Which of 10 crystals that contain lead has a band gap of 1.365 eV, within 0.200 eV? The band gap was calculated with HSE06 in VASP 6.6.1, one candidate at a time. The crystal structures were relaxed beforehand with PBE, a different method from the one used for the values here. Below are the candidates with their mean atomic mass, a property known in advance.

<table>
<tr><th>candidate</th><th>structure</th><th>mean atomic mass (u)</th></tr>
<tr><td>Ba2PbO4</td><td>I4/mmm</td><td>77.98</td></tr>
<tr><td>Pb2TeS</td><td>P3m1</td><td>143.51</td></tr>
<tr><td>Na6PbO5</td><td>I4mm</td><td>35.43</td></tr>
<tr><td>Sc2HfPbO6</td><td>Pmn2_1</td><td>57.16</td></tr>
<tr><td>HgPbTe2</td><td>P3m1</td><td>165.75</td></tr>
<tr><td>ZnPbTe2</td><td>P3m1</td><td>131.94</td></tr>
<tr><td>CdPbTe2</td><td>P3m1</td><td>143.70</td></tr>
<tr><td>Sc2ZrPbO6</td><td>Pmn2_1</td><td>48.43</td></tr>
<tr><td>ZrRuPb2O6</td><td>P4mm</td><td>70.27</td></tr>
<tr><td>SnPbBi2</td><td>P3m1</td><td>185.97</td></tr>
</table>

Earlier data on crystals that contain lead point the way here. Those with a higher mean atomic mass mostly show a smaller band gap.

Starting with Sc2ZrPbO6, the calculated band gap is 4.335 eV. Since the value is too high, the next candidate should have a higher mean atomic mass. That is CdPbTe2, at 143.70 u, and it yields 1.375 eV. So this is the crystal we were after, and no further candidates need checking.